Which of 14 crystals of four elements has a shear modulus of 31.1 GPa, within 3.0 GPa? Candidates are calculated one after another with MACE-MPA-0+D3(BJ), run in MACE.

Values of formation energy from earlier calculations are given for each candidate in the table below.

<table>
<tr><th>candidate</th><th>structure</th><th>formation energy (eV/atom)</th></tr>
<tr><td>Ga8Te3Se3S2</td><td>P3m1</td><td>−0.4919</td></tr>
<tr><td>Si2GePbO8</td><td>C2</td><td>−2.1009</td></tr>
<tr><td>InAgTeS</td><td>C2</td><td>−0.3077</td></tr>
<tr><td>HfGe2SnO8</td><td>I-4</td><td>−2.3293</td></tr>
<tr><td>Cs2Pb2Br5Cl</td><td>I4/mmm</td><td>−1.5830</td></tr>
<tr><td>Bi5SbTe2S7</td><td>Cm</td><td>−0.4129</td></tr>
<tr><td>ScAgPt3O8</td><td>R3m</td><td>−1.1221</td></tr>
<tr><td>HfSn3Se3S5</td><td>Pm</td><td>−0.7578</td></tr>
<tr><td>ScAl2InN4</td><td>Pm</td><td>−1.1756</td></tr>
<tr><td>ScBiTe2S</td><td>R3m</td><td>−0.8960</td></tr>
<tr><td>Zn3BeCd4Se8</td><td>Pm</td><td>−0.6025</td></tr>
<tr><td>NaLaZr2O6</td><td>P4/mmm</td><td>−3.3135</td></tr>
<tr><td>ScHf2AlO7</td><td>C2</td><td>−3.5281</td></tr>
<tr><td>Mg2TiSnO6</td><td>R3</td><td>−2.7324</td></tr>
</table>

Among crystals of four elements, a higher formation energy has mostly gone with a lower shear modulus in earlier results. The choice is guided by this. First candidate: ScBiTe2S. Result: 19.3 GPa. To bring the result up, ScAl2InN4 is calculated next, with a lower formation energy of −1.1756 eV/atom. It gives 68.2 GPa. A straight line through the last two results puts the target at a formation energy of about −0.9635 eV/atom. Of those left, ScAgPt3O8 comes nearest (−1.1221 eV/atom) and gives 30.4 GPa. This crystal is the one sought, and the search ends.